# Search for a target effective electron mass in a set of crystals of four elements

The aim is to find, among 12 crystals of four elements, a crystal whose effective electron mass is 0.315 mₑ to within 0.010 mₑ. Candidates are calculated one after another using PBE+D3 in SIESTA.

The band gap of each candidate is known from earlier calculations and is listed below.

| candidate | band gap (eV) |
|---|---|
| MgZnSiO4 (Imma) | 3.065 |
| MgZnCdO3 (Cm) | 0.877 |
| Cd5HgSe4S2 (P3m1) | 0.401 |
| Sb2SeSI2 (Pmc2_1) | 1.218 |
| Zn2GaAgO4 (P2/m) | 0.597 |
| Rb2CaMgF6 (Fm-3m) | 6.755 |
| Mg8TeSeS6 (Pm) | 2.121 |
| La2AlGaO6 (C2/m) | 3.859 |
| MgCd5Se4S2 (P3m1) | 1.018 |
| CaSbAsO6 (P312) | 2.492 |
| MgZnCd2S4 (P222_1) | 1.959 |
| Mg6TeSeS4 (R3) | 2.704 |

For crystals of four elements, previous results indicate that the effective electron mass is mostly larger where the band gap is larger. The choice of candidates is guided accordingly. For the first candidate, Cd5HgSe4S2, the effective electron mass comes out as 0.061 mₑ. Since the value falls short of the target, the next candidate has a larger band gap. This is MgZnSiO4 (3.065 eV), which yields 0.318 mₑ. MgZnSiO4 meets the target with 0.318 mₑ, after two runs.